The aim is to find, among 8 niobium-doped crystals that contain oxygen, one with a substitution energy of 3.37 eV within 0.20 eV. Candidates are calculated one by one using PET-OMat-S+D3(BJ) in UPET 0.3.1. Earlier calculations give the following values of change in volume per atom for the candidates.

| candidate | crystal structure | defect | change in volume (%) |
|---|---|---|---|
| ZrTi2Pb3O9 | Pm | Nb-doped, cell of 30 atoms | 0.430 |
| ZrO2 | P4_2/nmc | Nb-doped, cell of 24 atoms | -1.503 |
| Si3GeO8 | Cmmm | Nb-doped, cell of 48 atoms | 1.734 |
| ZrHfTi2O8 | P2 | Nb-doped, cell of 24 atoms | 2.473 |
| Ta2O5 | Pbam | Nb-doped, cell of 28 atoms | 0.227 |
| GeO2 | P4_12_12 | Nb-doped, cell of 24 atoms | 5.784 |
| ZrHf3O8 | Amm2 | Nb-doped, cell of 24 atoms | -0.958 |
| HfTiO4 | I-4m2 | Nb-doped, cell of 30 atoms | -0.197 |

The choice of candidate is guided by earlier results for niobium-doped crystals that contain oxygen: in these, the change in volume per atom and substitution energy mostly move in opposite directions, so a larger change in volume per atom points to a lower substitution energy.

1. The search starts with Nb-doped Ta2O5. Its substitution energy comes out at 1.11 eV.
2. The result lies below the target. We therefore move to a smaller change in volume per atom and try Nb-doped ZrO2 (-1.503 %), which gives 3.47 eV.

As this falls within the tolerance, the search ends with this crystal after two runs.